**Ge3Sn3N8 (R-3m): adjusting biaxial strain in the (11-20) plane to obtain a required volume per atom**

The volume per atom of Ge3Sn3N8 (R-3m) is to be brought to 11.84 Å³, within 0.03 Å³, by adjusting the biaxial strain in the (11-20) plane. All runs use SevenNet-l3i5 in SevenNet. The runs were restricted to -2, -1, 0, +1 and +2 %, and no other settings can be evaluated.

Starting at 0 %, the value obtained is 12.00 Å³.

At this stage the result is too high. It is known that stretching a crystal usually gives it more volume. The search therefore moves to -1 %, where the value is 11.84 Å³. This meets the target within the tolerance. The search concludes after two runs.